We search for the biaxial strain in the (001) plane at which the band gap of Al12Sb3As8P (Cm) reaches 1.261 eV within 0.005 eV, computing each run with PBE in Quantum ESPRESSO. Runs are possible only at 0, +0.5, +1 and +1.5 %, and the search therefore stays within this set.

Starting at +1.5 %, we find 1.168 eV. The first run uses the outermost setting and returns a value that is too low, so every remaining candidate lies on one side of it. The next run uses +1 % and gives 1.210 eV.

The last two runs define a line that meets the target at roughly +0.39 %. We take the nearest setting, +0.5 %, and get 1.250 eV. The value moves toward the target but falls short, so we go further, to 0 %, and obtain 1.273 eV. The search ends without a match. Settings 0 % and +0.5 % sit next to each other and their results enclose 1.261 eV, yet both miss the tolerance. The nearer one is +0.5 % at 1.250 eV. Interpolating linearly between them gives roughly +0.26 %.

We collect every run from the steps above in the following table, in the order of execution.

```
strain (%)  band gap (eV)
1.5                 1.168
1                   1.210
0.5                 1.250
0                   1.273
```